## Selecting from crystals of space group P4/mmm that contain oxygen by density

We look for a crystal among 9 crystals of space group P4/mmm that contain oxygen whose density is 7.889 g/cm³, to within 0.090 g/cm³. Each candidate is calculated in turn with PBE, using VASP.

To guide the choice, the table below gives the known mean atomic mass of every candidate.

| candidate | mean atomic mass (u) |
|---|---|
| Sr2GaAuO4 | 63.24 |
| La2PtSiO6 | 59.70 |
| SrCaAl2O6 | 27.77 |
| Sr2ScBiO6 | 52.52 |
| Ba2InAgO4 | 70.17 |
| CaHfSO2 | 56.53 |
| LaYTi2O6 | 41.95 |
| Cs2LuTa2O8 | 71.59 |
| WSnO4 | 61.09 |

In earlier results for crystals of space group P4/mmm that contain oxygen, crystals with a higher mean atomic mass were mostly found to have a higher density. This is taken into account when selecting the next candidate.

The search begins with WSnO4. Its calculated density is 9.370 g/cm³. That is above the target, so we choose LaYTi2O6, whose mean atomic mass of 41.95 u is lower. It gives 5.783 g/cm³. Following a straight line through the last two results, the target should lie near a mean atomic mass of 53.19 u. The closest remaining candidate, Sr2ScBiO6 at 52.52 u, gives 5.949 g/cm³. The result lies below the target. We therefore move to a higher mean atomic mass and calculate La2PtSiO6 (59.70 u), which yields 7.840 g/cm³. This crystal is the one sought, and the search ends with four runs in total.